## Which of the crystals of space group P-62m has the desired density

The target is a density of 3.1 g/cm³, with a tolerance of 0.2 g/cm³, and the candidates are 12 crystals of space group P-62m. Their density is calculated one by one with PBE in VASP.

The mean atomic mass of every candidate is already known and is listed in the following table.

```
candidate  mean atomic mass (u)
BeSe5                      67.3
SiGe2                      57.8
MoTe5                     122.3
Dy3GaS2                   103.6
KC                         25.6
Mg5SiN2                    22.2
Nb3B5                      41.6
K3BaF5                     38.8
Pr2B                       97.5
B2Te3                      80.9
TaO5                       43.5
Bi2TeO3                    98.9
```

Earlier results suggest a useful rule for crystals of space group P-62m: where the mean atomic mass is higher, the density is mostly higher as well. The search followed this rule in choosing candidates. Starting with Nb3B5, the calculated density is 6.8 g/cm³. As this is above the target, the next candidate is Mg5SiN2, whose mean atomic mass of 22.2 u is lower. Its calculation yields 1.8 g/cm³. The last two results define a straight line that reaches the target at a mean atomic mass of about 27.2 u. Of the candidates not yet calculated, KC (25.6 u) is closest, and its result is 1.2 g/cm³. The result for KC moved away from the target, contrary to the rule of thumb, which shows that the mean atomic mass is not the only factor. The search nevertheless continues. Since the result lies below the target, the next candidate should have a higher mean atomic mass. This is K3BaF5, with 38.8 u, and its calculation gives 3.0 g/cm³. Since this lies within the tolerance, the crystal in question is the one sought, and the search stops after four runs.